The task here is to find the strain along [001] under uniaxial stress at which the uniaxial stress of SnH5CI3N2 (Amm2) comes to 0.21 GPa, within 0.02 GPa. We answer it by calculation with r2SCAN in VASP. We are restricted to the settings -2.4, -1.2, +1.2 and +2.4 %, since these are the only ones for which calculations can be run.

At +1.2 %, the starting point, the result is 0.11 GPa. The value so far is too low. Since more stretching needs more tensile stress, the next setting lies on the side that corrects this, and it is +2.4 %. It gives 0.21 GPa. This is close enough to the target, and no further run is needed.